We ask which of 8 films with (110) faces has a surface energy of 0.72 J/m², within 0.01 J/m². The surface energy is calculated with CHGNet 0.3.0+D3(BJ) in the chgnet package, one candidate at a time.

Earlier calculations give the mean nearest-neighbour distance of each candidate, as listed in the following table.

| candidate | crystal structure | film | mean nearest-neighbour distance (Å) |
|---|---|---|---|
| ZnSe(110) | zinc blende | 11.9 Å | 2.43 |
| TaBiO4(110) | I4_1/amd | 10.6 Å | 1.93 |
| Sc2Si2O7(110) | C2/m | 15.1 Å | 1.71 |
| MgSiAs2(110) | I-42d | 10.5 Å | 2.38 |
| GaP(110) | zinc blende | 7.7 Å | 2.33 |
| LiAgTe(110) | half-Heusler | 4.6 Å | 2.76 |
| BeSe(110) | zinc blende | 9.0 Å | 2.15 |
| AlSb(110) | zinc blende | 10.9 Å | 2.63 |

Within films with (110) faces, earlier results link a larger mean nearest-neighbour distance to a lower surface energy in most cases, which offers a guide for the search.

1. The search starts with ZnSe(110), whose surface energy is found to be 0.51 J/m².
2. This is too low, so a crystal with a smaller mean nearest-neighbour distance is chosen next: TaBiO4(110), with a mean nearest-neighbour distance of 1.93 Å. It gives 0.76 J/m².
3. As the value is too high, the next candidate should have a larger mean nearest-neighbour distance. For BeSe(110), with 2.15 Å, the calculation gives 0.72 J/m².

This crystal is therefore the one being looked for, and the search stops.